For In4Sn (C2/m), the biaxial strain in the (001) plane is to be found at which the density equals 6.889 g/cm³ to within 0.010 g/cm³. The question is answered by calculations with PBE, using VASP 6.6.1. No settings other than -1.5, -0.75, 0, +0.75 and +1.5 % were considered in the calculations.

First, a run at -0.75 % is performed, giving 7.036 g/cm³. The next run used +0.75 %, which gave 6.889 g/cm³. This setting was chosen on the side indicated by physics, since stretching a crystal usually lowers its density and the preceding value was too high. This value lies within the tolerance, so the search was concluded after two runs.